Here the question is which of 10 crystals of space group P3m1 that contain sulfur reaches a band gap of 0.958 eV, within 0.040 eV. The candidates are calculated with PBE+D4 in CP2K 2026.2, one at a time. These calculations start from structures that had been relaxed with PBE+D3(BJ), not with the method used for the values themselves. Each candidate's mean atomic mass is known in advance. The values are as follows.

| candidate | mean atomic mass (u) |
|---|---|
| GaCuSeS | 61 |
| GaInSeS | 74 |
| Ga4Te2SeS | 81 |
| Ga2Hg2Se3S | 101 |
| GaAgSeS | 72 |
| GaTlSeS | 96 |
| GaIn3Se3S | 85 |
| Al4Te2SeS | 59 |
| Ga3InSe2S2 | 68 |
| Ga2SeS | 63 |

Earlier results for crystals of space group P3m1 that contain sulfur show that those with a higher mean atomic mass mostly have a smaller band gap, and this guides the choice of candidates.

1. The search starts with Ga4Te2SeS, which gives 0.438 eV.
2. That is too low, so the next candidate should have a lower mean atomic mass: Ga2SeS, at 63 u. It gives 1.048 eV.
3. Joining the last two results with a straight line points to a mean atomic mass near 66 u. The closest remaining candidate is Ga3InSe2S2, at 68 u, which yields 0.932 eV.

Since the result lies within the tolerance of the target, this is the crystal we were searching for.